Locating a target band gap among crystals that contain nitrogen

A band gap of 2.47 eV, to within 0.10 eV, is the aim of a search among 10 crystals that contain nitrogen. Candidates are calculated one at a time with rSCAN in GPAW. The geometries were taken from an earlier relaxation with PBE.

For every candidate, the mean atomic mass is already available, as listed below.

| candidate | structure | mean atomic mass (u) |
|---|---|---|
| ScBN2 | P3m1 | 20.9 |
| SiGe5N8 | R-3m | 35.9 |
| Ga2PN | P3m1 | 46.1 |
| Al2Ga3InN6 | P3m1 | 38.5 |
| Al2PN | P3m1 | 24.7 |
| B2PN | P3m1 | 16.7 |
| In2PN | P3m1 | 68.7 |
| InN | rock salt | 64.4 |
| AlGa6InN8 | P-42m | 42.0 |
| GaInAsN | Pmm2 | 68.4 |

Among crystals that contain nitrogen, a smaller band gap is mostly seen where the mean atomic mass is higher, according to earlier results. This guides the selection.

1. A band gap of 0.16 eV is obtained for the first candidate, InN.
2. The value lies below the target. The next candidate, ScBN2, has a lower mean atomic mass (20.9 u) and yields 2.41 eV.

The crystal sought is thus found after two runs.